Search over biaxial strain in the (0001) plane for a chosen in-plane stress of Al4C3 (R-3m)

An in-plane stress of 4.0 GPa, within 0.4 GPa, is targeted for Al4C3 (R-3m) by varying the biaxial strain in the (0001) plane. All runs were made in VASP with PBE. Apart from -1, -0.5, +0.5 and +1 %, no settings are accessible to the runs.

The initial run was done at -1 % and yields -4.4 GPa. The value so far is too low. Since more stretching needs more tensile stress, the next run uses +0.5 %, which gives 2.0 GPa. The linear estimate based on the last two points is about +0.97 %. Since +1 % is the nearest setting that can be used, it was run next and yields 4.0 GPa. This falls within the tolerance, so the search is complete after three runs.